# Locating the shear strain between [1-100] and [0001] at which Si6GeC5 (P31m) reaches the wanted band gap

This search fixes the shear strain between [1-100] and [0001] for which Si6GeC5 (P31m) reaches a band gap of 2.346 eV, give or take 0.005 eV. Calculations: B1WC, VASP 6.6.1. We take structures that were relaxed beforehand with HSE06, not with the method of these calculations. The only settings we can calculate are 0, +1.5, +3 and +4.5 %.

We start at 0 % and get 2.358 eV.

The first run sits at an end of the available settings and comes out too high. That leaves settings on one side only. Next is +1.5 %, which gives 2.331 eV.

The available settings offer no match. 0 % and +1.5 % are neighbours whose results enclose 2.346 eV, and both miss it by more than the tolerance. The nearest is 0 %, which gives 2.358 eV, and a straight line between the results crosses the target near +0.7 %.